Picking out a crystal with the right formation energy from crystals that contain indium

Our goal is a crystal with a formation energy of -0.1349 eV/atom, within 0.0300 eV/atom, chosen from 12 crystals that contain indium. The calculations use r2SCAN in VASP, and we run them for one candidate at a time.

Here are the candidates together with their mean nearest-neighbour distances, taken from earlier calculations.

| candidate | structure | mean nearest-neighbour distance (Å) |
|---|---|---|
| In2CdSnAsP3 | Cm | 2.5492 |
| GaIn2Te3 | C2/m | 3.0298 |
| Al2In2AsP3 | R3m | 2.4419 |
| ZnAlInTe2S2 | C2 | 2.4178 |
| In5Ag2Au3 | Pm | 2.8183 |
| ScGa2InN4 | P2/m | 2.1613 |
| Al2InSbAs2 | Imm2 | 2.5440 |
| InAuSb | Amm2 | 2.8474 |
| Ga2In4As5P | Cm | 2.4977 |
| In5Sb4As | R3m | 2.7781 |
| YAlIn2O6 | R3 | 2.0083 |
| InAlSb2 | C222 | 2.8785 |

Earlier calculations on crystals that contain indium show a trend that guides our choice: crystals of this kind with a larger mean nearest-neighbour distance mostly have a higher formation energy. First we take ZnAlInTe2S2, for which the formation energy is -0.7457 eV/atom. Too low, so next comes In5Sb4As with a larger mean nearest-neighbour distance of 2.7781 Å, giving -0.2584 eV/atom. A linear estimate from the last two results suggests a mean nearest-neighbour distance of about 2.8694 Å. Among the crystals still left, InAlSb2 is nearest, at 2.8785 Å. Its result is 0.0249 eV/atom. The last two results define a straight line, and that line meets the target at a mean nearest-neighbour distance of about 2.8219 Å. Of the remaining candidates, In5Ag2Au3, with 2.8183 Å, is the best match. It gives -0.1374 eV/atom. This falls within the tolerance, so the search is complete after four runs, and this crystal is our answer.